Which of 12 crystals that contain hafnium has an effective hole mass of 0.761 mₑ, within 0.040 mₑ? The effective hole mass is calculated for one candidate at a time, with RPBE in SIESTA 5.4.2. Relaxation of the structures was done earlier, with PBE. We start from known values of the band gap. Earlier calculations give them for all candidates, as listed below.

```
candidate,band gap (eV)
HfSnPb2O6 (P4mm),2.5
Ba3HfTi2O9 (P4mm),1.8
HfTi2Ge3O9 (P4mm),1.5
ZrHfPb2O6 (P4mm),2.3
Zr2HfSnPb4O12 (I4mm),2.3
HfAl2PbO6 (Imm2),3.1
Hf3N4 (I-43d),1.0
ZrHfGe2O8 (Pm),3.7
HfTi2Sn3O9 (P4mm),0.9
BaHfAl2O6 (Imm2),3.9
Zr2HfGeS8 (Pmm2),0.3
Zr2HfSiO8 (Pmm2),1.6
```

Earlier results for crystals that contain hafnium show a trend. Those with a larger band gap mostly have a larger effective hole mass. We use this to guide the choice.

The first candidate is Hf3N4. Its effective hole mass comes out at 0.506 mₑ. The result is below the target. The next choice is HfTi2Ge3O9, with a larger band gap of 1.5 eV. It gives 0.793 mₑ. This crystal is the one we looked for. The search ends here.